For ZnGa2S4 (I-42m), which thickness of a film with (101) faces brings the electron affinity to 3.992 eV, within 0.010 eV? Each trial is an HSE06@PBE calculation in GPAW 26.7.0. Before these calculations, the structures had been relaxed with r2SCAN. The available settings are 4.7, 9.3, 14 and 18.6 Å. There are no runs at any other setting.

Starting point: 4.7 Å, which gives 3.760 eV. Too low at an extreme setting means the search can only move one way. The next run uses 9.3 Å and returns 3.877 eV.

Same direction, one step further: 18.6 Å, with 4.059 eV. Since the target lies between the values at 9.3 Å and 18.6 Å, we pick 14 Å from that range. Result: 3.990 eV. Inside the tolerance. The search finishes after four runs.